### Locating the share of Se replaced by S at which Tl3AsSe3 (R3m) attains a required density

We sought the share of Se replaced by S at which the density of Tl3AsSe3 (R3m) reaches 6.89 g/cm³, within 0.03 g/cm³, using r2SCAN calculations in VASP. Runs are available at 0, 33.3, 66.7 and 100 % and at no other settings.

We began at 100 %, which yields 6.74 g/cm³. An undershoot at the very first run, which used the outermost setting, leaves a single direction open. Moving one step in that direction, to 33.3 %, gives 7.09 g/cm³. From the last two runs, a linear estimate puts the target at approximately 71 %. At 66.7 %, the closest available setting, the value is 6.90 g/cm³. As this falls within the tolerance, the search stops, having taken three runs in total.